The biaxial strain in the (001) plane at which PtRu5 (Pmmn) has a density of 14.030 g/cm³ (tolerance 0.020 g/cm³) is determined from a series of r2SCAN calculations with VASP. Calculations are available only at -0.75, 0, +0.75 and +1.5 %.

The search begins at -0.75 % with a result of 14.154 g/cm³.

It is known that stretching a crystal usually lowers its density. As the value so far is too high, the search continued with +0.75 %. The result was 13.879 g/cm³.

By a linear estimate from the two latest runs, the target lies at about -0.07 %. The run is made at 0 %, the nearest possible setting, and gives 14.017 g/cm³.

The value of 14.017 g/cm³ at 0 % lies within the tolerance, and the search ends after three runs.